### Control of the isotopically pure lattice thermal conductivity at 300 K of Li2S (antifluorite) by pressure

The question was at which pressure the isotopically pure lattice thermal conductivity at 300 K of Li2S (antifluorite) comes to 17 W/(m K), within 1 W/(m K). We answered it with PBEsol calculations in Quantum ESPRESSO 7.5. The calculations are limited to 0, 1.5, 3 and 6 GPa.

We started at 6 GPa and obtained 29 W/(m K). Starting at the limit of the range, the first run gave too high a value. The remaining settings all lie on one side of it. Of these, 3 GPa comes next. Its run gives 21 W/(m K). A linear estimate from the last two runs places the target near 1.5 GPa. We used the nearest available setting, 1.5 GPa, and obtained 17 W/(m K). This lies within the tolerance of the target value. No further runs are needed.